Which biaxial strain in the (11-20) plane brings the volume per atom of YSc3In4N8 (P3m1) to 15.48 Å³? We accept results within 0.02 Å³. Each run is done with SevenNet 0.13.0 at the SevenNet-0 level. Runs are only possible at -3, -2, -1 and 0 %.

The search begins at -3 %, with a result of 15.36 Å³.

The last result is too low. The relevant physics is that stretching a crystal usually gives it more volume. -2 % lies on the side this suggests. Its result is 15.48 Å³. The result falls within the tolerance. The search is done, with two runs in total.